Among 10 crystals of space group R3, one is sought whose formation energy lies within 0.0400 eV/atom of -2.9654 eV/atom. The formation energy is obtained candidate by candidate from MACE-MPA-0+D3(BJ) calculations in MACE.

For all candidates the mean atomic mass is available in advance:

| candidate | mean atomic mass (u) |
|---|---|
| HfPbBi2O6 | 89.96 |
| ZrPbBi2O6 | 81.24 |
| La2TiBiO6 | 63.07 |
| Lu2GaInO6 | 63.05 |
| TiPbBi2O6 | 76.90 |
| ScAl2InO6 | 30.97 |
| BiSbI6 | 136.52 |
| RbLiNb2O6 | 37.42 |
| ZnCdSi2O6 | 33.00 |
| ScAlIn2O6 | 39.76 |

Earlier results for crystals of space group R3 show that those with a higher mean atomic mass mostly have a higher formation energy. This guides the choice of candidate. The first candidate is ZnCdSi2O6, with a formation energy of -2.2707 eV/atom. The value lies above the target, so ScAl2InO6, whose mean atomic mass of 30.97 u is lower, is calculated next, giving -2.9766 eV/atom. As the value meets the target of -2.9654 eV/atom within the tolerance, the search ends with this crystal.